**Screening crystals of the CsCl type for a given maximum zone-centre phonon frequency without LO shift**

Search over 8 crystals of the CsCl type for a maximum zone-centre phonon frequency without LO shift of 154.99 cm⁻¹, within 3.00 cm⁻¹. Method: MACE-MPA-0. Program: MACE. One candidate per run. Candidates and their known mean atomic mass:

| candidate | mean atomic mass (u) |
|---|---|
| ZnCu | 64.46 |
| TiPd | 77.14 |
| MnSi | 41.51 |
| AuW | 190.41 |
| ZnAu | 131.18 |
| YMg | 56.61 |
| NbW | 138.37 |
| YZn | 77.14 |

For crystals of the CsCl type, earlier results indicate that the maximum zone-centre phonon frequency without LO shift is mostly lower where the mean atomic mass is higher. The search uses this to decide which candidate to try.

Run 1 is MnSi. Its maximum zone-centre phonon frequency without LO shift comes out as 216.98 cm⁻¹. Too high, so the search moves to a higher mean atomic mass. NbW has 138.37 u and gives 211.59 cm⁻¹. The result is above the target. AuW has a higher mean atomic mass (190.41 u) and is tried next. It gives 95.11 cm⁻¹. The search ended without a match after three runs. The results so far and the search rule place the wanted mean atomic mass between 138.37 u and 190.41 u. None of the untried candidates falls in that range. The closest result was that of NbW, with 211.59 cm⁻¹.